At what biaxial strain in the (001) plane does Mg2ZnCd4HgTe8 (Imm2) reach a volume per atom of 34.974 Å³, to within 0.010 Å³? I run CHGNet 0.3.0 calculations in the chgnet package to answer that. The available runs cover -1, 0, +1 and +2 %, with nothing in between.

At +2 %, the first run comes out at 35.091 Å³. At this point the result is too high, and stretching a crystal usually gives it more volume. That points to +1 %, and the run there gives 35.048 Å³. A straight line through the last two results points to about −0.7 %. I run −1 %, the closest setting available, and it gives 34.892 Å³. From the last two runs, a linear estimate gives about +0.1 %. The nearest available setting is 0 %, and there I get 34.974 Å³. That result is close enough to 34.974 Å³, and the search ends after four runs.

I put all the runs described so far into the following table, in the order I made them.

```
strain (%)	volume per atom (Å³)
2	35.091
1	35.048
-1	34.892
0	34.974
```